This part records a search among 15 crystals of two elements for an elastic constant C12 of 38.17 GPa, within 5.00 GPa. Each candidate was calculated on its own with PET-OMat-S+D3(BJ) in UPET 0.3.1. Earlier calculations give the volume per atom for all candidates. I list them below.

```
candidate           volume per atom (Å³)
Ge3N4 (I-43d)                      11.43
HgTe (wurtzite)                    35.18
HfSe2 (CdI2 type)                  24.27
AlP (R-3m)                         20.78
AlN (zinc blende)                  10.44
BiF5 (I4/m)                        15.67
SnS2 (CdI2 type)                   22.61
Sb2S3 (R-3m)                       23.86
CdSe (zinc blende)                 28.70
Mg3P2 (P-3m1)                      18.73
HfS2 (CdI2 type)                   21.50
ZnO (zinc blende)                  12.13
Sn3N4 (P6_3/m)                     16.78
HfO2 (P4_2/nmc)                    11.03
BP (R-3m)                          11.46
```

In my earlier results for crystals of two elements, those with a larger volume per atom mostly have a lower elastic constant C12. I used this to guide the choice, but only within crystals of two elements.

1. First I calculated Ge3N4 and got 150.03 GPa.
2. Since the result was too high, the next candidate needed a larger volume per atom. I chose HfSe2, with 24.27 Å³, and got 27.59 GPa.
3. A linear estimate from the last two results points to a volume per atom of about 23.16 Å³. Among those left, SnS2 with 22.61 Å³ comes closest, and its result was 35.83 GPa.

This crystal is the one I was looking for, so the search ends here.